There are 10 films that contain silicon to choose from. The aim is an ionisation energy of 7.847 eV, within 0.100 eV. Candidates are calculated one after the other with PBE in GPAW. Each candidate's band gap is available from earlier calculations. These values appear in the table that follows.

| candidate | crystal structure | film | band gap (eV) |
|---|---|---|---|
| Si2Sn(11-20) | P-3m1 | 4.1 Å, H-capped | 1.986 |
| Si3Ge(010) | Cc | 6.7 Å, H-capped | 0.643 |
| SiGeO4(010) | Cmmm | 9.3 Å | 1.818 |
| SiO2(001) | rutile | 5.4 Å | 4.051 |
| Si4GeSn(100) | Imm2 | 4.0 Å, H-capped | 1.526 |
| HfSiO4(100) | I-4m2 | 5.6 Å | 3.276 |
| CdSiN2(11-20) | R3m | 6.3 Å | 0.676 |
| Lu2Si2O7(110) | C2/m | 10.7 Å | 4.030 |
| ZnSiP2(110) | I-42d | 5.7 Å | 0.340 |
| Al4SiO8(001) | C2/m | 7.4 Å | 2.379 |

For films that contain silicon, earlier results indicate that the band gap and the ionisation energy tend to rise together. This informs which candidate to try.

The first candidate is Lu2Si2O7(110). Its ionisation energy comes out as 6.544 eV.

The value is too low. A larger band gap is called for, so SiO2(001) comes next (4.051 eV). The result is 7.886 eV.

This crystal meets the requirement, and the search ends.